# Finding a wanted volume per atom among crystals that contain tin

We search 13 crystals that contain tin for one with a volume per atom of 27.266 Å³ to within 0.300 Å³, running PBE+D3(BJ) calculations in VASP 6.6.1 one candidate at a time. For every candidate, the mean atomic mass is already known and listed here.

| candidate | structure | mean atomic mass (u) |
|---|---|---|
| GeSn2Se6 | C2/m | 87.1 |
| TiSnS4 | P3m1 | 49.1 |
| TiSn3Se6S2 | P-3m1 | 78.5 |
| ReMo2SnS8 | P-6m2 | 62.8 |
| SnCl4 | P2/c | 52.1 |
| ZnSnO2 | P3m1 | 54.0 |
| Hf2Sn2Te3Se2S3 | Pm | 102.6 |
| NbSn3S8 | P-6m2 | 58.8 |
| TaSn3Te3Se5 | Pm | 109.6 |
| ZrSnSeS3 | P3m1 | 64.2 |
| SnTeS | P-6m2 | 92.8 |
| VPtSn2S8 | P2 | 61.7 |
| SnSeS | R3m | 76.6 |

In earlier results for crystals that contain tin, mean atomic mass and volume per atom mostly rise together: a higher mean atomic mass tends to mean a larger volume per atom.

The search begins with GeSn2Se6, which gives 24.608 Å³.

The value falls short, so we look for a higher mean atomic mass. Hf2Sn2Te3Se2S3 has 102.6 u and gives 26.637 Å³.

Drawing a straight line through the two latest results suggests a mean atomic mass of about 107.4 u. The closest remaining candidate is TaSn3Te3Se5 (109.6 u), which gives 27.174 Å³.

This crystal is the one we were looking for, and the search stops here.